The volume per atom of Hg2SeS (P-4m2) as a function of biaxial strain in the (001) plane

The aim here is to find the biaxial strain in the (001) plane that gives Hg2SeS (P-4m2) a volume per atom of 29.00 Å³, within 0.01 Å³. I ran the calculations with MACE-MPA-0 in MACE. Runs can be done at -0.5, 0, +0.5 and +1 % and at no other setting.

At 0 %, the first run gave 29.08 Å³.

At this point the result was too high. It is known that stretching a crystal usually gives it more volume, and that told me which side to search on. The next setting was −0.5 %, with a result of 29.00 Å³.

Since this lies within the tolerance, no further runs were needed. The search took two runs in total.